Ionisation energy of MoTe2 (single layer) as a function of biaxial strain in its plane

Goal: find the biaxial strain in its plane at which the ionisation energy of MoTe2 (single layer) reaches 5.23 eV, within 0.01 eV. Calculations with LDA in VASP. The available settings are 0, +1, +2 and +4 %, and no others can be run.

At 0 % the result is 5.15 eV. Run one sat at the edge of the available settings and came out too low. With one side left to search, +2 % is next. Result: 5.23 eV. The target is met within tolerance after two runs. No further runs.